For RbKBrF (Pmmm), the band gap should come to 4.67 eV, within 0.01 eV. Calculations with PBEsol in GPAW 26.7.0 determine the pressure needed. Calculations are available only at the following settings: 0, 1, 2 and 3 GPa.

The first run, at 0 GPa, gives 4.46 eV.

The opening run took the outermost setting and fell short of the target. This leaves a single direction open. Moving to 2 GPa gives 4.67 eV.

Here the result meets the tolerance, and the search ends.